The aim is to identify, among 13 films that contain magnesium, a crystal with a work function of 1.785 eV within 0.100 eV, calculating the work function of one candidate after another with PBE in SIESTA 5.4.2. For each candidate the mean nearest-neighbour distance is already known from earlier calculations, and these values are collected in the following table.

| candidate | crystal structure | film | mean nearest-neighbour distance (Å) |
|---|---|---|---|
| CaMg2(10-10) | – | 11 Å, Ca at the surface | 3.216 |
| MgAl2Cu(001) | – | 7 Å, Al at the surface | 2.542 |
| MgAlTlCu(001) | – | 7 Å, Tl at the surface | 2.678 |
| Mg3Au(0001) | P6_3/mmc | 8.5 Å | 2.802 |
| SrCaMg4(10-10) | – | 11 Å, Sr at the surface | 3.219 |
| Mg2Zn(110) | C2/c | 8.6 Å | 2.893 |
| MgZn2CdO4(010) | Amm2 | 8.0 Å | 1.871 |
| Li2Mg15Ag3(0001) | – | 12 Å, Li at the surface | 3.026 |
| CaYMg4(10-10) | – | 11 Å, Y at the surface | 3.184 |
| MgAg2Au3(11-20) | – | 9 Å, Mg at the surface | 2.851 |
| Li10Mg2Cd5Ag3(100) | – | 11 Å, Mg at the surface | 2.752 |
| MgZn2O3(001) | Immm | 4.5 Å | 2.109 |
| MgTa6Ga2C3(10-10) | – | 8 Å, Mg at the surface | 2.322 |

The choice is guided by earlier results for films that contain magnesium, in which the work function mostly falls as the mean nearest-neighbour distance rises.

The calculation for MgZn2O3(001), the first candidate, yields a work function of 5.205 eV. As the result is too high, the search moves to a larger mean nearest-neighbour distance and takes CaMg2(10-10) (3.216 Å), which comes out at 2.216 eV. To bring the result down, a crystal with a larger mean nearest-neighbour distance is needed, and SrCaMg4(10-10), with a mean nearest-neighbour distance of 3.219 Å, gives 1.749 eV. The result lies within the allowed deviation from the target, and this crystal ends the search.